**Finding the biaxial strain in the (111) plane that gives BeO (zinc blende) a target band gap**

I wanted to find the biaxial strain in the (111) plane at which the band gap of BeO (zinc blende) reaches 9.29 eV, within 0.02 eV, using G0W0@PBE calculations in VASP 6.6.1. I took the structures from an earlier relaxation at the PBE level. The available settings are limited to -1.6, -0.8, 0, +0.8 and +1.6 %, and I have no runs at any other value.

At 0 %, the first result was 9.34 eV.
The value is above the target. To find the direction, I tried -0.8 %, which gave 9.36 eV.
From a straight line through the last two runs I expected the target near +2.00 %. The run at +1.6 %, the nearest setting, gave 9.18 eV.
The target lies between the results at 0 % and +1.6 %, so I ran +0.8 % next. It gave 9.26 eV.
This search stops without a setting that meets the tolerance. The target of 9.29 eV falls between the results of the adjacent settings 0 % and +0.8 %, and neither is close enough. The best available is +0.8 %, which gave 9.26 eV. A linear estimate between them places the target at about +0.50 %.